Screening crystals that contain zirconium by band gap

The task is to find which of 11 crystals that contain zirconium has a band gap of 5.1 eV, within 0.2 eV. The band gap is calculated with r2SCAN in VASP, one candidate at a time. Previous calculations provide the formation energy for all candidates. They are shown in the table that follows.

```
candidate    structure  formation energy (eV/atom)
Zr6In2Ni         P-62m                      −0.330
Zr3Hf3C4          P3m1                      −0.892
Sr2ZrHfO6       P4/mmm                      −3.657
Sc4ZrHfO10        Amm2                      −3.864
ZrHfTi2O8         Pmmm                      −3.533
Zr2HfPb3S9        Cmmm                      −1.164
Zr3Hf3SN6O2         Cm                      −2.214
ZrWN            P4/nmm                      −0.235
Sr3Zr2PbO9      P4/mmm                      −3.014
Ba2ZrTiO6         Pmm2                      −3.545
ZrSi2C3          I-4m2                      −0.129
```

Earlier results for crystals that contain zirconium show that those with a higher formation energy mostly have a smaller band gap. This guides the choice of the next candidate. Starting with ZrSi2C3, we find a band gap of 0.5 eV. This is too low, so the next candidate should have a lower formation energy: Sc4ZrHfO10, with a formation energy of −3.864 eV/atom. It gives 5.1 eV. This crystal is therefore the one we were looking for.